**Finding the right pressure for a target lattice parameter a of Al6GaN7 (R3m)**

For Al6GaN7 (R3m), which pressure brings the lattice parameter a to 3.039 Å, give or take 0.008 Å? We find out by running SevenNet-l3i5+D3(BJ) in SevenNet 0.13.0. Calculations can be done at 0, 5, 10 and 20 GPa and at no other settings.

The first run, at 0 GPa, gives 3.105 Å. So far the result is too high. We know that pressure usually shortens the lattice parameters. That points us to 10 GPa, and this run gives 3.059 Å. Closer, but short of the target, so the next run is at 20 GPa, a bit further. Result: 3.021 Å. The target of 3.039 Å lies between the results for 10 GPa and 20 GPa, but neither is within the tolerance. The closest is 20 GPa, with 3.021 Å. A straight line between the two results would reach the target at about 15.3 GPa.